Screening films with (101) faces that contain oxygen by their band gap

We are looking for a crystal among 12 films with (101) faces that contain oxygen whose band gap is 1.809 eV to within 0.090 eV. The band gap is calculated for one candidate after another, using HSE06 in the unnamed code. Earlier calculations already give the mean nearest-neighbour distance of each candidate, as listed in the following table.

| candidate | crystal structure | film | mean nearest-neighbour distance (Å) |
|---|---|---|---|
| SiO2(101) | P4_12_12 | 8.2 Å | 1.6203 |
| CaMoO4(101) | I4_1/a | 4.7 Å | 1.8367 |
| Ba3Lu2O6(101) | I4/mmm | 8.4 Å | 2.2453 |
| CaWO4(101) | I4_1/a | 14.2 Å | 1.8753 |
| BiVO4(101) | I4_1/a | 4.7 Å | 1.7591 |
| Sr3Al2O6(101) | I4/mmm | 7.4 Å | 2.0123 |
| ScVO4(101) | I4_1/a | 4.4 Å | 1.7447 |
| GeO2(101) | P4_12_12 | 12.3 Å | 1.7550 |
| HfO2(101) | P4_2/nmc | 8.8 Å | 2.0685 |
| LaZnPO(101) | P4/nmm | 10.9 Å | 2.3535 |
| TiO2(101) | I4_1/amd | 7.0 Å | 1.8415 |
| LaNbO4(101) | I4_1/a | 4.9 Å | 1.9074 |

Earlier results for films with (101) faces that contain oxygen show that those with a larger mean nearest-neighbour distance mostly have a smaller band gap. We used this to guide our choice of candidates.

The first candidate is BiVO4(101), and its band gap comes out as 4.604 eV.

The result is above the target. Following the rule of thumb, we turn to a larger mean nearest-neighbour distance and try HfO2(101) (2.0685 Å), which gives 5.959 eV.

With HfO2(101), the value went the wrong way, contrary to what the rule of thumb suggests. Evidently the mean nearest-neighbour distance alone does not decide the outcome. We carry on. Since we are above the target, we look for a larger mean nearest-neighbour distance. For LaZnPO(101) it is 2.3535 Å, and the result is 1.841 eV.

With this result the crystal meets the requirement, and the search stops.